I looked for the strain along [001] under uniaxial stress that brings the density of ZrTi7N8 (P2/m) to 5.777 g/cm³, within 0.005 g/cm³, using PBEsol in Quantum ESPRESSO 7.5. The calculations can only be done at 0, +1.2, +2.4 and +3.6 %. Any answer has to come from that set.

The first run, at 0 %, gives 5.807 g/cm³. The value so far is too high. Since stretching a crystal usually lowers its density, the next setting to try is +2.4 %, which gave 5.741 g/cm³.

A straight line through the last two runs hits the target at about +1.1 %. The nearest setting available is +1.2 %, which gives 5.774 g/cm³. This one is inside the tolerance, which ends the search.

Here is the complete set of runs in the order they were made:

```
strain (%),density (g/cm³)
0,5.807
2.4,5.741
1.2,5.774
```